The question is simple: for which biaxial strain in the (110) plane does the mean nearest-neighbour distance of Ge3N4 (I-43d) come to 1.8596 Å, within a margin of 0.0020 Å? Calculations with MACE-MPA-0 in MACE supply the answer. Only certain settings are open to the calculations here, namely -2.25, -1.5, -0.75 and 0 %.

We begin at 0 %, which yields 1.8723 Å. So far the value is too high. Since stretching a crystal usually moves its atoms apart, the next setting to try is -0.75 %, which gives 1.8644 Å.

A straight line through the last two runs reaches the target at about -1.21 %. The nearest available setting is -1.5 %, which gives 1.8568 Å. The target of 1.8596 Å falls in the gap between two neighbouring settings, -1.5 % and -0.75 %, and neither result is within the tolerance. The search therefore stops with -1.5 % as the closest, at 1.8568 Å. Drawing a straight line between the two results suggests the target would be met at about -1.22 %.